## Searching among crystals that contain lead for a target formation energy

Which of 10 crystals that contain lead has a formation energy of -2.07 eV/atom, to within 0.10 eV/atom? To answer this, the formation energy is calculated with MACE-MPA-0 in MACE for one candidate at a time.

The mean nearest-neighbour distance of each candidate is known from earlier calculations and is listed below.

| candidate | structure | mean nearest-neighbour distance (Å) |
|---|---|---|
| Pb5Se2S3 | Imm2 | 2.973 |
| ZnPbAsP | P3m1 | 2.530 |
| Sc2ZnPbO6 | P-6m2 | 2.062 |
| Ba3Nb2PbO9 | P-3m1 | 2.205 |
| Hf3SnPb2O9 | P-3m1 | 2.207 |
| V3Pb | Pm-3n | 2.580 |
| Al2SnPbO6 | I-42m | 2.019 |
| Ge5Sn2Pb3 | I-4m2 | 2.704 |
| RbLaPb2O6 | P4/mmm | 2.313 |
| MnCoCuPb | F-43m | 2.700 |

The choice is guided by a trend in earlier results for crystals that contain lead: those with a larger mean nearest-neighbour distance mostly show a higher formation energy.

The first candidate is Pb5Se2S3, for which the formation energy comes out as -0.55 eV/atom. Being too high, this value points to a crystal with a smaller mean nearest-neighbour distance. V3Pb, with 2.580 Å, is calculated next and gives 0.24 eV/atom. The result for V3Pb has moved away from the target, contrary to the rule of thumb, which indicates that the mean nearest-neighbour distance is not the only factor involved. The search nonetheless continues. Since the value exceeds the target, the next candidate should have a smaller mean nearest-neighbour distance. The choice falls on Al2SnPbO6 (2.019 Å), which gives -2.10 eV/atom. Accordingly, this is the crystal that was looked for, and no further candidates need be examined.